### Crystals that contain lutetium and their longitudinal speeds of sound: finding the one we needed

Among 11 crystals that contain lutetium, we looked for a crystal whose longitudinal speed of sound came to 5.9 km/s, to within 0.1 km/s, running PET-OMat-S in UPET 0.3.1 for one candidate at a time.

Here is the mean nearest-neighbour distance for each candidate, as known from earlier calculations.

| candidate | mean nearest-neighbour distance (Å) |
|---|---|
| LuPt5 (P6/mmm) | 2.74 |
| SrLuFe2O5 (P4/mmm) | 2.11 |
| LuSc3Os8 (P3m1) | 2.73 |
| Lu2Fe3Si5 (Ibam) | 2.41 |
| Lu2WMoO8 (Immm) | 1.99 |
| LuH2 (fluorite) | 2.17 |
| Lu3AsSe3 (R3m) | 2.78 |
| LuCo5 (P6/mmm) | 2.48 |
| LuN (rock salt) | 2.38 |
| Lu2Ga8Cu (P4/mmm) | 2.76 |
| LuYV2O8 (I-4) | 1.85 |

The choice was guided by earlier results for crystals that contain lutetium, where those with a larger mean nearest-neighbour distance mostly had a lower longitudinal speed of sound.

We picked Lu2Ga8Cu to start with, and it came out at 3.8 km/s. With the result below the target, we chose SrLuFe2O5, which had a smaller mean nearest-neighbour distance at 2.11 Å, and got 5.5 km/s. Going by a straight line through the two latest results, we wanted a mean nearest-neighbour distance near 1.96 Å. That pointed to Lu2WMoO8, with 1.99 Å, which gave 5.9 km/s. That matched 5.9 km/s, which made this the crystal we had been after.